Density of Ta5NbV2C8 (P2/m) versus strain along [100] under uniaxial stress: search for a target value

For Ta5NbV2C8 (P2/m), the strain along [100] under uniaxial stress giving a density of 11.576 g/cm³ (within 0.005 g/cm³) is determined by r2SCAN calculations in VASP 6.6.1. The available settings are limited to 0, +0.5, +1 and +1.5 %.

The run at 0 % comes first and gives 11.606 g/cm³. Because stretching a crystal usually lowers its density, a value that is too high points to the next setting, +1 %. It gives 11.540 g/cm³. The last two runs, joined by a straight line, point to about +0.45 %. The nearest setting, +0.5 %, gives 11.573 g/cm³. With the target of 11.576 g/cm³ met within tolerance, no further run is needed. The search took three runs.